One candidate at a time, the elastic constant C11 of 11 crystals that contain germanium is calculated with PBE in the unnamed plane-wave code until one comes to 69 GPa, within 10 GPa.

From earlier calculations, the mean nearest-neighbour distance values are as follows.

\begin{tabular}{lr}
\hline
candidate & mean nearest-neighbour distance (Å) \\
\hline
TaGe2 (P6\_222) & 2.6849 \\
Pd2SiGe (P4/mmm) & 2.6996 \\
La2Ge (P6\_3/mmc) & 3.2079 \\
CdAg2GeSe4 (I-42m) & 2.5199 \\
Pt2SiGe (P4/mmm) & 2.7158 \\
MgGeO3 (R-3) & 1.9206 \\
ZrGeO4 (I4\_1/a) & 1.8545 \\
Y5Si3Ge (P6\_3/mcm) & 2.9521 \\
GeSnTeSe (R3m) & 2.8668 \\
Cs2RbGe3I9 (P-3m1) & 3.2389 \\
MgGeSn2O6 (R3) & 2.0927 \\
\hline
\end{tabular}

In earlier results for crystals that contain germanium, the elastic constant C11 is mostly lower when the mean nearest-neighbour distance is larger. This is used to choose the next candidate.

First calculated: MgGeSn2O6, at 224 GPa. To bring the value down, Pt2SiGe is taken next, with a larger mean nearest-neighbour distance of 2.7158 Å. It gives 179 GPa. The value is above the target, so La2Ge comes next. Its mean nearest-neighbour distance, 3.2079 Å, is larger, and its result is 70 GPa. This crystal meets the criterion, so no further candidates are checked.